Finding the biaxial strain in the (001) plane at which Ti2VWS8 (Cmm2) has a given volume per atom

Find the biaxial strain in the (001) plane for which the volume per atom of Ti2VWS8 (Cmm2) equals 18.74 Å³, within 0.04 Å³. The calculations use LDA and run in SIESTA 5.4.2. The allowed settings are 0, +1.2, +2.4 and +3.6 %. We cannot run a calculation at any other setting.

At +2.4 %, the first calculation gives 18.42 Å³.

The value so far is too low. We know that stretching a crystal usually gives it more volume. So the next setting is +3.6 %, on the side this points to. It gives 18.73 Å³. This meets the target of 18.74 Å³ within the tolerance. The search took two runs.